Here the task is to find, among 16 crystals that contain sodium, a crystal with a formation energy of −0.42 eV/atom, within 0.10 eV/atom. The formation energy is calculated in SevenNet with SevenNet-0, candidate by candidate. Earlier calculations give the mean nearest-neighbour distance of each candidate, as listed below.

| candidate | mean nearest-neighbour distance (Å) |
|---|---|
| NaLiP2F12 (R-3m) | 1.703 |
| NaSc2AuO4 (C2/m) | 2.078 |
| NaBiF4 (R-3m) | 2.359 |
| Na6I5Cl (C2/m) | 3.077 |
| NaLiMgGeO4 (Cm) | 2.008 |
| NaCa2LaTi4O12 (P-42m) | 2.068 |
| NaTi2BiO6 (I-42m) | 2.071 |
| NaGdTi2O6 (I-42m) | 2.058 |
| NaCu3O2 (R-3m) | 1.899 |
| Na5Li3HfO6 (R3) | 2.099 |
| KNa3Se2 (C2/m) | 2.932 |
| K4NaCuSb2 (R-3m) | 3.127 |
| RbNaTa2O6 (Amm2) | 2.117 |
| NaLiHg (P-6m2) | 3.047 |
| NaLiTa2O6 (R3) | 2.002 |
| NaYBi (I4/mmm) | 3.230 |

For crystals that contain sodium, previous results indicate that the formation energy is mostly higher where the mean nearest-neighbour distance is larger. The search uses this to select candidates. For NaGdTi2O6, the first candidate, the calculated formation energy is −3.03 eV/atom. Too low a result calls for a larger mean nearest-neighbour distance. The choice falls on NaYBi, whose mean nearest-neighbour distance is 3.230 Å, and it gives −0.49 eV/atom. This meets the target: NaYBi gives −0.49 eV/atom, close enough to −0.42 eV/atom.